We ask at which strain along [010] under uniaxial stress the band gap of Hg2Pb2Te3Se (Cm) reaches 1.07 eV, within 0.01 eV. We answer this with HSE06@PBE calculations in GPAW 26.7.0. The geometries come from an earlier relaxation with PBE. Calculations are available only at -1.2, 0, +1.2 and +2.4 %.

The initial setting is 0 %. It yields 1.18 eV.

This value is too high. One run does not show the direction, so we try +2.4 %. It gives 1.07 eV. The target, 1.07 eV, is thus met within the tolerance. In total the search took two runs.